At which pressure does the mean nearest-neighbour distance of CoB (Pnma) reach 1.9486 Å, within 0.0020 Å? Calculations with PET-OMat-S in UPET answer this. Calculations are available only at the following settings: 0, 5, 10 and 20 GPa.

We start at 0 GPa and obtain 1.9615 Å. The value so far is too high. Since pressure usually brings the atoms closer together, the next setting should lie on the side this indicates, so we try 10 GPa. It gives 1.9454 Å. One of the runs at 0 GPa and 10 GPa is above the target and the other below, so 5 GPa, between them, comes next. It gives 1.9532 Å. No available setting meets the target. The neighbouring settings 5 GPa and 10 GPa give results on either side of 1.9486 Å, yet both fall outside the tolerance. The nearest is 10 GPa, with 1.9454 Å, and linear interpolation between the two places the target at about 7.9 GPa.